Using GPAW with HSE06@PBE, we change the biaxial strain in its plane for Ga2SeS (single layer) until its minimum direct gap lies within 0.03 eV of 2.30 eV. The calculations use structures relaxed previously with PBE. No setting other than 0, +1, +2 and +3 % can be run.

The first run, at 0 %, gives 2.96 eV.

Since the first run, at an extreme setting, came out too high, the search can only move in one direction. +1 % is next and yields 2.74 eV.

From a straight line through the last two points, the target lies at about +3.0 %. At +3 %, the nearest available setting, the run gives 2.31 eV.

That meets the target 2.30 eV within the tolerance. Search complete after three runs.